Pressure needed for a chosen density in ScSb (rock salt)

This entry tracks a search for the pressure that brings the density of ScSb (rock salt) to 5.883 g/cm³, within 0.020 g/cm³, using PBEsol calculations in VASP. Bear in mind that we can only look at 0, 1.5, 3 and 4.5 GPa, since those are the settings for which runs can be done here.

The search begins at 0 GPa, which gives 5.649 g/cm³. The value so far is too low. Since pressure raises the density, the next setting to try is 3 GPa, which gives 5.872 g/cm³. This is within the tolerance of the target, so the search stops here after two runs.